Which of 15 crystals of space group R3m has a volume per atom of 20.781 Å³, within 0.800 Å³? Candidates are calculated one at a time with PBE using VASP.

The table below gives the known mean atomic mass of every candidate.

| candidate | mean atomic mass (u) |
|---|---|
| Mg2Cd2Te3Se | 91.9 |
| Al8SbP7 | 34.7 |
| Cd4TeSeS2 | 90.0 |
| Al2In3Sb4P | 91.6 |
| Co2NiRu2Si10 | 44.0 |
| GaSbAs2 | 85.3 |
| GeSn4Te4S | 109.0 |
| Cs4PbTeC | 125.5 |
| LaSc2In2N5 | 52.8 |
| AlGaBiAs | 95.2 |
| ZrAlAg2BO6 | 40.1 |
| InB4Sb4As | 72.0 |
| ZnCuIN | 67.5 |
| SiSn3Pb | 118.3 |
| In2PN | 68.7 |

Earlier results for crystals of space group R3m show a trend. Those with a higher mean atomic mass mostly have a larger volume per atom. This trend guides the choice of candidates.

1. First, SiSn3Pb is calculated. It gives 34.434 Å³.
2. The value is too high. The next crystal, GaSbAs2, has a lower mean atomic mass of 85.3 u. The result is 30.076 Å³.
3. The last result is too high. A lower mean atomic mass should help, so ZnCuIN (67.5 u) is calculated. It gives 18.005 Å³.
4. A linear estimate from the last two results points to a mean atomic mass near 71.6 u. The closest remaining candidate is InB4Sb4As (72.0 u). Its result is 20.858 Å³.

This crystal is the one that was searched for.